I tried to determine the biaxial strain in the (0001) plane at which BaPb3 (R-3m) reaches an in-plane stress of 0.859 GPa, allowing a deviation of 0.100 GPa. All runs were done with r2SCAN in VASP. Runs were possible only at -1.6, -0.8, +0.8 and +1.6 %, so I had to choose from these values.

My first run, at -0.8 %, gave -0.533 GPa. Because more stretching needs more tensile stress, and my value was too low, I tried +1.6 % next and obtained 0.927 GPa. Because this result is within the tolerance of the target, I did not need any further runs.